Search among crystals of space group P4/nmm that contain gallium for a given maximum zone-centre phonon frequency without LO shift

Which of the 9 crystals of space group P4/nmm that contain gallium reaches a maximum zone-centre phonon frequency without LO shift of 173.6 cm⁻¹, within 20.0 cm⁻¹? To answer this, PBEsol calculations in VASP 6.6.1 are run for one candidate at a time. The following table gives the mean atomic mass of each candidate, which is already known.

| candidate | mean atomic mass (u) |
|---|---|
| BaGa2 | 92.3 |
| Na2GaH4ClO4 | 18.3 |
| YMnGa | 71.2 |
| BaMgGa | 77.1 |
| LaGaRu | 103.2 |
| YTiGa | 68.8 |
| MgGaN | 36.0 |
| Al2GaN3 | 27.6 |
| TiGa | 58.8 |

The choice draws on earlier results for crystals of space group P4/nmm that contain gallium: those with a higher mean atomic mass mostly show a lower maximum zone-centre phonon frequency without LO shift.

The first candidate is TiGa, with a maximum zone-centre phonon frequency without LO shift of 235.8 cm⁻¹. Since the result is above the target, the next candidate has a higher mean atomic mass. The choice is YTiGa (68.8 u), which gives 252.1 cm⁻¹. Moving away from the target, the result for YTiGa goes against the rule of thumb, and the mean atomic mass is evidently not all that counts. The search goes on. With the result too high, BaMgGa is chosen for its higher mean atomic mass of 77.1 u. It yields 226.5 cm⁻¹. Linear estimation from the last two results suggests a mean atomic mass of about 94.3 u. With 92.3 u, BaGa2 is the nearest candidate left. It yields 170.7 cm⁻¹. Its value matches the target of 173.6 cm⁻¹ within the tolerance, so the search ends here.